Which of 13 crystals of three elements has a maximum zone-centre phonon frequency without LO shift of 173.6 cm⁻¹, within 20.0 cm⁻¹? The maximum zone-centre phonon frequency without LO shift is calculated for one candidate at a time with SevenNet-0 in SevenNet 0.13.0. The mean atomic mass of each candidate is already known:

```
candidate  structure  mean atomic mass (u)
Zr3AlIn2      P4/mmm                  88.4
NiCu2Sn       P2_1/m                  76.1
NiAg2Pt         P3m1                 117.4
NbTeS          F-43m                  84.2
TaSiC2        P6_3mc                  58.3
TaNb5N6        P-6m2                  60.8
CaCu2Sn2      I4/mmm                  80.9
TiSnSe4         Imma                  80.4
In2CuAg         P3m1                 100.3
HfNbO4      I4_1/amd                  55.9
CoNi2Cu         Pmm2                  60.0
CrMoSi2         P2_1                  51.0
Sc7GaN8         Pmm2                  31.0
```

In crystals of three elements, mean atomic mass and maximum zone-centre phonon frequency without LO shift mostly move in opposite directions, according to earlier results. So a higher mean atomic mass points to a lower maximum zone-centre phonon frequency without LO shift. This guides the choice.

The search starts with TiSnSe4, whose maximum zone-centre phonon frequency without LO shift is 241.3 cm⁻¹. The result lies above the target. Next is Zr3AlIn2, with a higher mean atomic mass of 88.4 u. It gives 275.9 cm⁻¹. The rule of thumb fails for Zr3AlIn2, since the result moved away from the target. More than the mean atomic mass plays a role. The search goes on. With the result too high, I turned to In2CuAg, which has a higher mean atomic mass (100.3 u), and obtained 165.6 cm⁻¹. This crystal matches the target. The search ends after three runs.